The task is to find the biaxial strain in the (111) plane at which the strain normal to the plane of SiGe3C4 (P-43m) reaches -0.75 %, within 0.08 %. This is determined by calculations with LDA in GPAW. Calculations are available only at the following settings: -3, -1.5, +1.5 and +3 %.

A first calculation at -3 % yields 0.91 %. A crystal that is stretched in a plane usually gets thinner across it, and the value so far is too high. The next run accordingly uses +1.5 % and yields -0.41 %. A straight line through the last two runs reaches the target at about +2.7 %. The nearest available setting is +3 %, which gives -0.78 %. The result is within the tolerance, so no further runs are needed. Total: three runs.